The question is which of 16 crystals that contain cadmium reaches a formation energy of -1.945 eV/atom, with a tolerance of 0.060 eV/atom. Candidates are calculated individually with PBE+D3 in SIESTA.

The mean nearest-neighbour distance of each candidate is known from earlier calculations and is listed below.

```
candidate	structure	mean nearest-neighbour distance (Å)
Cd2HgTe3	P3m1	2.85
Cd4SiSnO8	P2/m	2.06
CdI2	P3m1	3.02
ZnCdP2O6	R3	1.70
CdIBr	P3m1	2.90
CdI2	CdI2 type	3.02
Mg2Zn3CdO6	Cm	2.01
HgCdSe2	P3m1	2.64
CdPO3	R3	1.72
MgZnCd2S4	P222_1	2.43
Ca3CdF8	Pm-3m	2.38
Cd5HgSe4S2	P3m1	2.59
MgZnCd2Se4	P222_1	2.55
Cd2Bi2BrClO4	Pm	2.31
Na6CdCl8	Fm-3m	2.75
ZnCdSe2	P3m1	2.50
```

To steer the search, the trend from earlier results for crystals that contain cadmium is used. Where the mean nearest-neighbour distance is larger, the formation energy is mostly higher as well.

Cd4SiSnO8 is calculated first and gives -1.676 eV/atom. The result is too high, so the next candidate has a smaller mean nearest-neighbour distance: Mg2Zn3CdO6, at 2.01 Å. It gives -1.920 eV/atom. This crystal meets the target, which ends the search.